The task in this entry is to find, among 9 films with (100) faces that contain arsenic, one whose work function is 4.755 eV within 0.030 eV. Each candidate is calculated separately with PBEsol in the unnamed plane-wave code. For each candidate, the table gives its mean nearest-neighbour distance from earlier calculations.

| candidate | crystal structure | film | mean nearest-neighbour distance (Å) |
|---|---|---|---|
| Nb3Si3SnAs2(100) | – | 10 Å, Sn at the surface | 2.58 |
| Y4ScAs5(100) | I4/m | 9.0 Å | 2.74 |
| SrRu2As2(100) | I4/mmm | 6.2 Å | 2.56 |
| Ga5AsP3N(100) | Imm2 | 5.6 Å | 2.23 |
| Ga5SbAs2P2(100) | Imm2 | 6.0 Å | 2.42 |
| Ga2Pd4SbAs(100) | – | 7 Å, As at the surface | 2.48 |
| Nb3Si3GeAs2(100) | – | 10 Å, Ge at the surface | 2.57 |
| GaNiPdAs(100) | Pmn2_1 | 7.0 Å | 2.36 |
| Nb3Si3As2N(100) | – | 10 Å, N at the surface | 2.40 |

I choose candidates with the help of earlier results for films with (100) faces that contain arsenic: in these, the mean nearest-neighbour distance and the work function mostly move in opposite directions, so a larger mean nearest-neighbour distance points to a smaller work function.

A first calculation, for Nb3Si3As2N(100), gives a work function of 4.418 eV. Since the result lies below the target, I choose a candidate with a smaller mean nearest-neighbour distance. It is Ga5AsP3N(100) (2.23 Å), and the result is 4.985 eV. A straight line through the last two results puts the target at a mean nearest-neighbour distance of about 2.30 Å. Of the candidates left, GaNiPdAs(100) comes nearest with 2.36 Å, and it gives 4.755 eV. With this result the crystal matches the target, and I stop.